Among 13 point defects in crystals that contain bismuth, we look for one with a change in volume per atom of 1.01 %, within 0.10 %. The change in volume per atom is calculated with PBE+D3(BJ) in the unnamed plane-wave code for one candidate after another. We start from values of distance to the site's neighbours that were already calculated for every candidate:

```
candidate,crystal structure,defect,mean distance to neighbours (Å)
Bi3SbTe6,P1,"As-doped, cell of 30 atoms",2.85
Bi8TeSe3,P3m1,"Sb-doped, cell of 48 atoms",3.22
Bi2Sb2Te5S,Pm,"Cl-doped, cell of 40 atoms",2.99
Bi3Sb3Te5Se4,P1,"As-doped, cell of 30 atoms",2.83
Bi3SbTe3Se3,Cm,"Pb-doped, cell of 30 atoms",3.12
Bi3SbTe5Se,P1,"Ti-doped, cell of 30 atoms",2.81
Bi4Te3,R-3m,"Se-doped, cell of 28 atoms",2.92
BiSb3Te4S2,R3m,"P-doped, cell of 30 atoms",2.78
Bi3Te2S,P-3m1,"P-doped, cell of 36 atoms",2.77
BiSbSe3,R3m,"25% Cd, −0.5% biaxial strain in the (0001) plane",2.87
Bi2Te3,R-3m,"I-doped, cell of 35 atoms",3.24
Bi2Sb4Te9,Cm,"Br-doped, cell of 30 atoms",3.23
Bi2TeI,R-3m,"P-doped, cell of 32 atoms",2.75
```

For point defects in crystals that contain bismuth, earlier results suggest that distance to the site's neighbours and change in volume per atom mostly rise together. A candidate with a larger distance to the site's neighbours is therefore likely to have a larger change in volume per atom, and we choose accordingly.

1. The first candidate is P-doped Bi3Te2S, and its change in volume per atom comes out as −0.69 %.
2. The result is below the target. We therefore try Cl-doped Bi2Sb2Te5S, with a larger distance to the site's neighbours of 2.99 Å, and obtain 0.64 %.
3. This is too low, so we turn to a crystal with a larger distance to the site's neighbours: Pb-doped Bi3SbTe3Se3, whose distance to the site's neighbours is 3.12 Å. It gives −0.35 %.
4. The result for Pb-doped Bi3SbTe3Se3 moved away from the target, against the rule of thumb, so the distance to the site's neighbours is not all that counts. We continue the search. Since we are below the target, we choose a crystal with a larger distance to the site's neighbours. I-doped Bi2Te3, at 3.24 Å, gives 1.03 %.

I-doped Bi2Te3 meets the target with 1.03 %, close enough to 1.01 %, after four runs.